## Finding the biaxial strain in the (001) plane that gives AlAs (zinc blende) the wanted minimum direct gap

The goal is a minimum direct gap of 1.72 eV for AlAs (zinc blende), with a tolerance of 0.02 eV, and the setting we vary is the biaxial strain in the (001) plane. Each run is a PBE calculation in VASP 6.6.1. We can only run the calculation at a fixed set of settings, namely -1.5, -0.75, 0, +0.75 and +1.5 %.

Starting at 0 %, the result is 1.76 eV.

That's over the target, and a single run doesn't show the direction. So we try +0.75 %, and that gives 1.66 eV.

The search stops with no setting found. The two neighbours 0 % and +0.75 % bracket the target, 1.72 eV, but both results are outside the tolerance. We report 0 % as the closest, at 1.76 eV, and note that a straight line between the two results reaches the target at about +0.30 %.